The aim is to find the biaxial strain in the (0001) plane at which the mean nearest-neighbour distance of Si4PbC5 (R3m) reaches 1.9176 Å, within 0.0008 Å. Calculations with PBE in Quantum ESPRESSO 7.5 answer this. The set of possible settings was limited to -1.2, 0, +1.2 and +2.4 %.

We begin at +2.4 %. The result is 1.9231 Å.
The result so far is too high. It is known that stretching a crystal usually moves its atoms apart. The next run therefore uses +1.2 %. It gives 1.9192 Å.
The target has not yet been reached in this direction. We go on to 0 %. The result is 1.9150 Å.
The settings 0 % and +1.2 % are neighbours, and their results bracket the target of 1.9176 Å. Both results miss the tolerance. The closest result, 1.9192 Å, comes from +1.2 %. Interpolating linearly between the two gives an estimate of about +0.7 %.